Calculations with PBE in Quantum ESPRESSO are used to find, among 11 crystals of three elements, a crystal with a minimum direct gap of 4.655 eV, within 0.100 eV. The candidates are treated one at a time. The mean nearest-neighbour distance of each candidate is known from earlier calculations and is listed in the following table.

| candidate | structure | mean nearest-neighbour distance (Å) |
|---|---|---|
| AlAuSe2 | P6_3/mmc | 2.4705 |
| Pb5SeS4 | R-3m | 3.0142 |
| GeSn3O8 | P-4m2 | 2.0109 |
| ZrSiO4 | P2/c | 1.8230 |
| PbTiO3 | R3m | 1.9952 |
| Pb2SeS | R-3m | 3.0346 |
| Ca2Zn3O5 | Immm | 2.0877 |
| Zn2CdS3 | P3m1 | 2.3847 |
| TiPtGe | half-Heusler | 2.5913 |
| BAsO4 | I-4 | 1.5231 |
| HfSiO4 | P-42_1m | 1.8479 |

Earlier results for crystals of three elements show that those with a larger mean nearest-neighbour distance mostly have a smaller minimum direct gap. This tendency guides the choice of candidates here.

1. For Pb5SeS4, the first crystal considered, the minimum direct gap comes out as 0.475 eV.
2. Since the result falls short of the target, the next candidate is chosen with a smaller mean nearest-neighbour distance. This is ZrSiO4, with a mean nearest-neighbour distance of 1.8230 Å, and its calculation yields 3.830 eV.
3. Linear estimation from the two latest results indicates a mean nearest-neighbour distance of about 1.5301 Å. Of those remaining, BAsO4 (1.5231 Å) is the nearest, and it gives 4.700 eV.

This crystal is therefore the one that was sought, and the search ends after three runs.